### Setting the basal-plane lattice thermal conductivity at 300 K of LiBeP (P4/nmm) through the strain along [001] under uniaxial stress

At which strain along [001] under uniaxial stress does the basal-plane lattice thermal conductivity at 300 K of LiBeP (P4/nmm) reach 11.58 W/(m K), within 0.05 W/(m K)? Answered by PBEsol calculations in Quantum ESPRESSO. Runs are possible only at -0.75, 0, +0.75 and +1.5 %.

Run 1, at +0.75 %, gives 11.85 W/(m K).

Above target, direction unknown. Second run at 0 %: 12.23 W/(m K).

A straight line through the last two results points to about +1.28 %. +1.5 % is the nearest setting and gives 11.59 W/(m K).

Done: +1.5 % gives 11.59 W/(m K), close enough to 11.58 W/(m K), in three runs.